This search covers 10 crystals that contain indium. It seeks an estimated Vickers hardness of 3.53 GPa (tolerance 0.06 GPa) and calculates it with PBEsol in GPAW for one candidate at a time.

Earlier calculations give the following formation energy for the candidates.

```
candidate,structure,formation energy (eV/atom)
AlInP2,R3m,-0.38
Al3InAs4,P-43m,-0.37
Al3InSb2As2,Amm2,-0.21
In3SbAsP,Cm,-0.15
AlIn2AsN2,I-4m2,-0.26
In4SbP3,I-42m,-0.16
Al2In2As3P,Amm2,-0.32
AlIn2Sb3,P3m1,-0.09
Al2InSbP2,Cm,-0.31
In3As2P,I-4m2,-0.20
```

Among crystals that contain indium, a higher formation energy has mostly gone with a lower estimated Vickers hardness in earlier results, and the choice follows this. The first candidate is Al2InSbP2. Its estimated Vickers hardness comes out at 5.29 GPa. That is too high, so a crystal with a higher formation energy is next: AlIn2Sb3, at −0.09 eV/atom. It gives 3.57 GPa. This crystal is the one looked for, found after two runs.